There are 14 crystals that contain aluminium to choose from. We want one whose effective hole mass is 1.670 mₑ, to within 0.100 mₑ. The effective hole mass is calculated for each candidate in turn, with VASP 6.6.1 at the mBJ level. We did not relax the structures again here. They had already been relaxed with PBE. For each candidate, the band gap is known from earlier calculations. The table lists these values.

```
candidate,structure,band gap (eV)
AlGa2AsP2,P3m1,2.2
Al2Ga2SnO8,C2/m,4.5
Al2Ga3As3P2,Imm2,2.2
YAlGaN3,Cm,3.5
AlAuSe2,P6_3/mmc,1.8
Al4As3P,I-42m,2.1
AlGaS3,R3c,2.4
TaAlSn2O6,P4/mmm,1.9
Al4Ga3InAs2P6,Cm,2.0
Al2Ga3Sb2As3,Imm2,1.1
LiMg6AlO8,P4/mmm,5.4
YAlN2,Ima2,2.7
Al7GaN8,P3m1,4.4
Al3InO6,Cm,4.9
```

For crystals that contain aluminium, earlier results link band gap and effective hole mass. A larger band gap usually means a larger effective hole mass. The choice follows that link.

Candidate 1 is Al4As3P. It gives 0.332 mₑ.

Since the value is too low, we look for a larger band gap. Al7GaN8 has 4.4 eV. It gives 0.875 mₑ.

Too low. We move to a larger band gap and try LiMg6AlO8 (5.4 eV). The result is 1.711 mₑ.

This is the crystal the search was after. It took three runs to find it.